Which of 12 crystals that contain magnesium has a transverse speed of sound of 1.75 km/s, within 0.08 km/s? We calculate the transverse speed of sound one candidate at a time with PBE in SIESTA.

From earlier calculations, the candidates have the following volumes per atom:

| candidate | structure | volume per atom (Å³) |
|---|---|---|
| Mg3GaC | Pm-3m | 17.50 |
| Mg3Sn | Cu3Au type | 22.81 |
| MgHfO3 | R32 | 11.86 |
| MgAu | CsCl type | 18.09 |
| Mg2Ge | antifluorite | 22.42 |
| MgS2 | C2/m | 21.28 |
| Mg3P2 | P-3m1 | 19.96 |
| Mg3Zn2CdSe6 | P3m1 | 26.77 |
| MgZnO2 | P-6m2 | 11.69 |
| MgTe | wurtzite | 35.11 |
| MgZnAl4O8 | F-43m | 9.82 |
| Li5Mg3 | Cmmm | 20.19 |

For crystals that contain magnesium, earlier results link a larger volume per atom mostly to a lower transverse speed of sound. This guides the selection.

1. The first candidate, Mg3Zn2CdSe6, gives 2.09 km/s.
2. To lower the result, the next candidate has a larger volume per atom: MgTe at 35.11 Å³, yielding 1.80 km/s.

This crystal is the one sought, and the search ends.